Share of Al replaced by Ga and the density of Al2InSbAs2 (Imm2): locating a target value

The task is to find the share of Al replaced by Ga at which Al2InSbAs2 (Imm2) has a density of 5.674 g/cm³. A deviation of 0.050 g/cm³ is allowed. Each run is a calculation with PET-OMAD-S+D3(BJ), done in UPET. The runs can be done at 0, 25, 50, 75 and 100 %. No other settings are possible.

At 25 %, the first calculation gives 4.982 g/cm³. Too low. With one point we cannot tell which way to move. So we try 75 %. The result is 5.459 g/cm³.

The last two runs define a straight line. On it, the target lies at roughly 98 %. The closest setting we can use is 100 %, which gives 5.705 g/cm³. The target of 5.674 g/cm³ is reached within the tolerance. The search ends after three runs.